The aim was to find the biaxial strain in the (0001) plane at which the volume per atom of Al5GaN6 (P31m) reached 10.45 Å³ within 0.02 Å³. This was determined from SevenNet-l3i5+D3(BJ) calculations in SevenNet. The grid of settings comprised -0.8, 0, +0.8 and +1.6 % only.

The initial setting was 0 %, giving 10.58 Å³.
The result was too high. It is known that stretching a crystal usually gives it more volume. The search therefore moved to -0.8 %, and this run gave 10.46 Å³.
This was within the tolerance, and the search ended.